The task is to find which of 11 films with (11-20) faces has an ionisation energy of 4.580 eV, within 0.050 eV. The ionisation energy is calculated with PW91 in GPAW, one candidate at a time. The crystal structures had been relaxed beforehand with another method, PBEsol.

For each candidate, the band gap is already known from previous calculations, and the table below gathers them.

```
candidate          crystal structure    film  band gap (eV)
GaInSbP(11-20)                   R3m   8.4 Å          0.907
AlGaInSb3(11-20)                P3m1   4.4 Å          1.160
LiTaO3(11-20)                    R3c   5.1 Å          3.788
Zn2TeSe(11-20)                  P3m1   8.3 Å          2.030
Si2GeC(11-20)                    R3m   3.5 Å          0.850
Zn2SeS(11-20)                    R3m   5.8 Å          2.196
Ga2InAs2P(11-20)                P3m1   8.1 Å          1.146
Al2AsP(11-20)                    R3m  17.8 Å          1.010
MgTiNi2Bi2(11-20)                R3m   4.3 Å          0.286
GaInSb2(11-20)                   R3m   8.9 Å          0.656
AlBN2(11-20)                    P3m1   4.3 Å          1.841
```

Among films with (11-20) faces, a larger band gap has mostly gone together with a higher ionisation energy in earlier results, and the search makes use of this. First we calculate Si2GeC(11-20), which gives 4.919 eV. To bring the value down, we move to a smaller band gap and take MgTiNi2Bi2(11-20), at 0.286 eV. The calculation gives 4.154 eV. By a linear estimate the target should lie at a band gap of about 0.600 eV. No remaining candidate is closer than GaInSb2(11-20), at 0.656 eV, and its result is 4.612 eV. With this, the crystal that matches the target of 4.580 eV has been found.